## Matching a target density across crystals of space group P6_3/mmc

Among 8 crystals of space group P6_3/mmc, we look for a density of 5.396 g/cm³, within 0.200 g/cm³. One candidate at a time, RPBE+D4 calculations in VASP give the density. The known mean atomic mass of every candidate appears in the following table.

```
candidate	mean atomic mass (u)
MoTe2	117.05
Re	186.21
WS2	82.65
MoSe2	84.63
Mg	24.30
C	12.01
BN	12.41
MoS2	53.36
```

Earlier results for crystals of space group P6_3/mmc suggest a rule of thumb. If the mean atomic mass is higher, the density is mostly higher as well, and this steers the search. We begin with Mg and obtain a density of 1.735 g/cm³. The value falls short, and MoS2 (mean atomic mass 53.36 u, which is higher) comes next, giving 5.312 g/cm³. This crystal meets the target of 5.396 g/cm³, so the search ends after two runs.